Finding the thickness of a film with (110) faces at which MnNi (CsCl type) reaches a target mean nearest-neighbour distance

Target: a mean nearest-neighbour distance of 2.416 Å for MnNi (CsCl type), with a tolerance of 0.002 Å. We vary the thickness of a film with (110) faces and calculate each case with vdW-DF-cx in SIESTA 5.4.2. The available runs are at 4.1, 6.2, 8.3 and 10.3 Å only.

Run one, at 8.3 Å: 2.439 Å. Too high, and with a single point the direction is unclear. A second run at 4.1 Å gives 2.415 Å. The result matches 2.416 Å within the tolerance, which ends the search after two runs.